I wanted to find which of 12 sheets that contain zirconium has an ionisation energy of 6.42 eV, within 0.04 eV, calculating the ionisation energy for one candidate at a time with r2SCAN+rVV10 in VASP 6.6.1. Before these calculations, I relaxed all structures with PBE+D3(BJ).

I start from the band gap of the candidates, which earlier calculations have already determined. The values are listed below.

```
candidate                 form  band gap (eV)
ZrHfS4                2 layers          1.352
ZrHf3Se8              2 layers          0.669
ZrHf2S6           single layer          1.489
ZrHf4S10          single layer          1.486
ZrHfN2Cl2             2 layers          2.276
ZrSe3             single layer          0.494
ZrHfSe4               2 layers          0.617
ZrS2       parallel, S over Zr          1.221
ZrSnSe3S          single layer          1.064
ZrSnSe2S2             2 layers          0.000
ZrBrN             single layer          1.930
ZrSe2                 4 layers          0.478
```

Among sheets that contain zirconium, earlier results indicate that a larger band gap usually comes with a higher ionisation energy. This tells me which candidate to try.

I started with ZrHfN2Cl2 and obtained 6.84 eV. To bring the value down, I picked ZrHf2S6, with a smaller band gap (1.489 eV), and got 6.69 eV. By a linear estimate from the last two results, the target corresponds to a band gap near 0.072 eV. The closest candidate left is ZrSnSe2S2, at 0.000 eV. It gave 6.41 eV. With this result inside the tolerance, I have found the crystal, after three runs.